Adjusting biaxial strain in the (110) plane to reach a chosen volume per atom in AlIn2As3 (I-4m2)

Goal for AlIn2As3 (I-4m2): find the biaxial strain in the (110) plane that gives a volume per atom of 26.7 Å³, to within 0.1 Å³. Runs are done in VASP at the PBE level. Calculations are limited to -3.6, -2.4, -1.2 and 0 %.

Beginning with 0 %, the value comes out at 27.4 Å³. Current value too high. As stretching a crystal usually gives it more volume, -1.2 % is the setting to try now. It gives 27.1 Å³. On a linear estimate the target lies at about -2.8 %. The closest setting that can be run is -2.4 %: 26.7 Å³. That is within the tolerance of the target, so the search stops here.